For Cu2SiSe3 (Cc), the aim is a minimum direct gap of 0.87 eV within 0.01 eV, reached by varying the biaxial strain in the (010) plane. The runs use r2SCAN in VASP. Calculations are available only at the settings -2.4, -1.6, -0.8 and 0 %.

The search begins at -1.6 %, where the result is 0.81 eV. To learn which way to move from a value below the target, a second calculation is carried out at -2.4 %. It gives 0.87 eV. With the result inside the tolerance, the search is complete after two runs.